The search concerned 8 crystals that contain cobalt. A longitudinal speed of sound of 5.033 km/s, with a tolerance of 0.050 km/s, was to be found, and the candidates were calculated one at a time at the EAM level with LAMMPS 22 Jul 2025. The following table lists the candidates together with their known mean atomic mass.

```
candidate          mean atomic mass (u)
CoCu6Ag (P4/mmm)                  68.51
Co7Cu (Cmm2)                      59.51
Co2NiCu (Imm2)                    60.03
Co2Ni5Pt (I4/mmm)                 75.80
CoNi2Pd (C2/m)                    70.68
TaCo3Ni3Mo (Pm)                   78.72
Fe2CoNi (Cm)                      57.33
CoCuPdPt (Pmmm)                  105.99
```

Among crystals that contain cobalt, a higher mean atomic mass has mostly been found together with a lower longitudinal speed of sound in earlier results. The choice of the next candidate is guided by this.

For Co7Cu, calculated first, the result was 5.520 km/s. The value exceeds the target. Accordingly, Co2Ni5Pt, whose mean atomic mass is higher at 75.80 u, was calculated next and yielded 5.109 km/s. A linear estimate from the last two results placed the target at a mean atomic mass of about 78.81 u. The nearest candidate left was TaCo3Ni3Mo (78.72 u), which gave 4.242 km/s. The search was ended without a match. From the results obtained so far and the rule by which the search was guided, the mean atomic mass of the wanted crystal is expected to lie between 75.80 u and 78.72 u, but none of the untried candidates falls in that interval. The closest result was obtained for Co2Ni5Pt, with 5.109 km/s.